# Strain along [001] under uniaxial stress needed for a given transverse strain in Ga3AsP2 (Imm2)

Goal: find the strain along [001] under uniaxial stress at which the transverse strain of Ga3AsP2 (Imm2) reaches 0.330 %, within 0.070 %. Calculations with r2SCAN in GPAW. Only -2.4, -1.2, +1.2 and +2.4 % are open for calculation.

Run 1: +2.4 %, result -0.707 %. As a crystal that is stretched in one direction usually shrinks across it, a value that is too low calls for a step toward +1.2 %. That run gives -0.362 %.

A straight line through the last two runs reaches the target near -1.2 %. Nearest available setting -1.2 % gives 0.376 %. This is within tolerance of the target, so the search ends.